This entry records a search for the strain along [001] under uniaxial stress at which NiSi2 (fluorite) attains a volume per atom of 13.21 Å³ to within 0.01 Å³, using LAK in VASP 6.6.1. For this question the available runs cover -2.4, -1.2, 0, +1.2 and +2.4 % only.

Starting at +1.2 %, the calculation gives 13.30 Å³.

Given that stretching a crystal usually gives it more volume, a result that is too high calls for a move toward -1.2 %. The run there gives 13.24 Å³.

Taking a straight line through the previous two runs, the target falls at about -2.4 %, and the closest setting that can be used, -2.4 %, produces 13.21 Å³.

This meets the target of 13.21 Å³ within the tolerance, and the search is complete.